Finding the biaxial strain in the (001) plane for a target volume per atom in RbAu (CsCl type)

Target: a volume per atom of 37.7 Å³ ± 0.1 Å³ for RbAu (CsCl type), by adjusting the biaxial strain in the (001) plane. Calculations: PET-OMat-S, UPET 0.3.1. Runs are restricted to 0, +0.75, +1.5 and +2.25 %, and no other settings can be requested.

We start at 0 % and obtain 37.0 Å³. The value so far is too low. Since stretching a crystal usually gives it more volume, the next setting is +1.5 %, which gives 37.7 Å³. With 37.7 Å³ at +1.5 %, the target of 37.7 Å³ is reached after two runs.